The task is to find, among 8 crystals of space group P6/mmm, one with a density of states near the Fermi level of 0.697 states/eV per atom (within 0.020 states/eV per atom). Candidates are calculated one by one using PBE in FLEUR. The structures come from an earlier relaxation with LDA.

The mean atomic mass of every candidate is already known and listed below.

```
candidate  mean atomic mass (u)
Hf                          178
YGe2                         78
Ta                          181
CaGe2                        62
LaGe2                        95
Zr                           91
Ti                           48
SrGe2                        78
```

The choice is guided by earlier results for crystals of space group P6/mmm. There, crystals with a higher mean atomic mass mostly had a higher density of states near the Fermi level.

For YGe2, the first candidate, the calculation gives 0.460 states/eV per atom.

Since the result is too low, we turn to LaGe2, which has a higher mean atomic mass (95 u). It gives 0.710 states/eV per atom.

This is the one. No further candidates are needed.